At what shear strain between [0001] and [1-100] does the mean nearest-neighbour distance of LiNbO3 (R3c) reach 1.9085 Å, within 0.0006 Å? Calculations with r2SCAN in the unnamed code answer this question. Only the settings 0, +1.2, +2.4 and +3.6 % can be computed.

At 0 %, the calculation yields 1.9127 Å. The opening run sat at one end of the range of settings. Its value is too high. This leaves only the settings on one side. The search continues with +2.4 %, which yields 1.9044 Å. A straight line through the last two runs reaches the target at about +1.2 %. The nearest available setting is +1.2 %, and it gives 1.9084 Å. At +1.2 %, the value of 1.9084 Å lies within the tolerance. The search ends after three runs.